A crystal with a mean nearest-neighbour distance of 1.93 Å within 0.04 Å is sought among 13 crystals of three elements. The calculations, performed one candidate at a time, employ rSCAN in VASP.

The following table gives the known mean atomic mass for all candidates.

| candidate | mean atomic mass (u) |
|---|---|
| Sc2SeO2 (I4/mmm) | 40.2 |
| SnSiO4 (C2) | 35.1 |
| MnBiO4 (Cmcm) | 54.7 |
| GeSb2Se4 (I-4m2) | 90.3 |
| LaSnPb2 (P4/mmm) | 168.0 |
| ScBN2 (P4/mmm) | 20.9 |
| Cd2HgF6 (P-3m1) | 59.9 |
| SiSn2Pb5 (P3m1) | 162.7 |
| Hf2SnO6 (Immm) | 63.5 |
| In4As3P (Amm2) | 89.4 |
| TiRuSb (half-Heusler) | 90.2 |
| ScInO3 (C2/m) | 41.6 |
| LaPd2As2 (I4/mmm) | 100.3 |

Among crystals of three elements, previous calculations indicate that a higher mean atomic mass generally accompanies a larger mean nearest-neighbour distance, and the selection is made accordingly.

The first candidate is SnSiO4, with a calculated mean nearest-neighbour distance of 1.75 Å.

This result is too low, so a crystal with a higher mean atomic mass is chosen next: MnBiO4, with a mean atomic mass of 54.7 u. It gives 1.91 Å.

Accordingly, this is the crystal in question, and the search ends here.